You wanted to know what biaxial strain in the (110) plane brings the minimum direct gap of InAlSb2 (P-4m2) to 0.28 eV, give or take 0.01 eV. I ran PBE calculations in FLEUR to find out. For the geometries, I used structures that had been relaxed with PBEsol beforehand. The set-up only allows runs at -1, 0, +1 and +2 %, so I can't check any intermediate values.

The first run, at 0 %, gave 0.54 eV. Since the result is above the target and one run says nothing about the direction, I ran a second calculation at +2 %, which came to 0.28 eV. That falls within the tolerance, so no further runs were needed.